### Progress on finding a wanted longitudinal speed of sound among crystals that contain indium

We calculate the longitudinal speed of sound of 11 crystals that contain indium one by one with MACE-MPA-0 in MACE until one reaches 5.7 km/s within 0.1 km/s. Earlier calculations give the mean nearest-neighbour distance for each candidate, as the table lists.

| candidate | structure | mean nearest-neighbour distance (Å) |
|---|---|---|
| InPbO2 | P4/mmm | 2.56 |
| Ga3InB2P6 | C2 | 2.15 |
| In3CoNi2 | Cmmm | 2.63 |
| In4As3P | Pm | 2.63 |
| InAgTeSe | Pc | 2.70 |
| Al3InSbAs3 | Cm | 2.52 |
| Sc3Al2InN6 | C2/m | 2.12 |
| InBSbN | R3m | 1.89 |
| GaIn2AsP2 | Cm | 2.51 |
| AlIn3P3N | P3m1 | 2.35 |
| InNi3Bi | P-6m2 | 2.54 |

For crystals that contain indium, earlier results show that the longitudinal speed of sound mostly falls as the mean nearest-neighbour distance rises, with a larger mean nearest-neighbour distance giving a lower longitudinal speed of sound. This steers the search.

The first candidate is Al3InSbAs3, and its longitudinal speed of sound comes out at 4.8 km/s.

The last value lies below the target, so the next candidate needs a smaller mean nearest-neighbour distance. We choose AlIn3P3N (2.35 Å), which gives 5.2 km/s.

By linear estimate from the last two results, the target lies near a mean nearest-neighbour distance of 2.14 Å. The closest remaining candidate, Ga3InB2P6 at 2.15 Å, gives 5.7 km/s.

This crystal is the one the search looks for, so it ends here.